## Searching among crystals of three elements for a given shear modulus

Which of 11 crystals of three elements reaches a shear modulus of 119.32 GPa, within 6.00 GPa? To answer this, the shear modulus is calculated with PET-OMat-S in UPET 0.3.1, one candidate after another. The mean nearest-neighbour distance of each candidate, known from earlier calculations, is listed in the following table.

| candidate | mean nearest-neighbour distance (Å) |
|---|---|
| Ta3Nb5P8 (P3m1) | 2.5482 |
| Mn2HgTe3 (Imm2) | 2.7601 |
| Sc5Al2N7 (R-3m) | 2.1900 |
| Nb3Al3Ru2 (Pmm2) | 2.6783 |
| NbMoN2 (P6_3/mmc) | 2.2128 |
| Al5RhW2 (P4/mmm) | 2.7038 |
| Zr3NbC4 (Pm-3m) | 2.3261 |
| Zn2NiO3 (P-3m1) | 2.1432 |
| Y2TiGe2 (P4/mbm) | 2.7872 |
| Cu5AgSn2 (Pmm2) | 2.6675 |
| Nb4AlN5 (C2/m) | 2.1017 |

For crystals of three elements, earlier results indicate that a larger mean nearest-neighbour distance mostly comes with a lower shear modulus. This relation is used to direct the search.

1. The first candidate is Mn2HgTe3, and its shear modulus is calculated to be 12.79 GPa.
2. The result is too low, so a candidate with a smaller mean nearest-neighbour distance is needed, and Zr3NbC4, at 2.3261 Å, gives 167.06 GPa.
3. The result is too high, so a candidate with a larger mean nearest-neighbour distance is needed, and Ta3Nb5P8, at 2.5482 Å, gives 119.54 GPa.

With this result, the crystal in question is identified as the one that was sought, after three runs in total.